# Searching among crystals that contain tellurium for a crystal with a set maximum zone-centre phonon frequency without LO shift

The task is to find, among 14 crystals that contain tellurium, one with a maximum zone-centre phonon frequency without LO shift of 140.82 cm⁻¹ to within 9.00 cm⁻¹. I run PET-OMAD-S in UPET 0.3.1 for one candidate after another. For every candidate, the mean atomic mass is known in advance and given below.

| candidate | structure | mean atomic mass (u) |
|---|---|---|
| Mg2TeSe | I-42d | 63.80 |
| Cs2HgSnTe4 | I-42m | 136.94 |
| NaAg2SbTe4 | I-42m | 108.86 |
| MgHgTeSe | Pmm2 | 107.87 |
| HfTe2 | CdI2 type | 144.56 |
| ZnCd2TeS2 | P3m1 | 80.32 |
| HgPbTeSe | P3m1 | 153.59 |
| AlCuTe2 | P3m1 | 86.43 |
| Pt2IrTe6 | C2/m | 149.78 |
| Cd4Sn2Te3Se3 | P3m1 | 108.90 |
| Mg4Te3S | Cm | 64.01 |
| Be3Cd5Te8 | Cm | 100.62 |
| Zn4HgTe5 | R3m | 110.01 |
| SnPbTe2 | P4/nmm | 145.28 |

The choice follows what earlier results show for crystals that contain tellurium, namely that the maximum zone-centre phonon frequency without LO shift tends to fall as the mean atomic mass rises.

First I calculate NaAg2SbTe4 and get 179.42 cm⁻¹. The result is above the target. Next is Zn4HgTe5, with a higher mean atomic mass of 110.01 u, which gives 196.27 cm⁻¹. The result for Zn4HgTe5 moved away from the target, against the rule of thumb, so the mean atomic mass is not all that counts. I continue the search. Being too high, the result calls for a higher mean atomic mass. Cs2HgSnTe4, with 136.94 u, gives 185.12 cm⁻¹. Too high, so I move to a higher mean atomic mass and pick Pt2IrTe6 (149.78 u). The result is 179.57 cm⁻¹. Above the target. A crystal with a higher mean atomic mass comes next, HgPbTeSe with 153.59 u, giving 144.06 cm⁻¹. That matches the target of 140.82 cm⁻¹ within the tolerance, and I stop after five runs.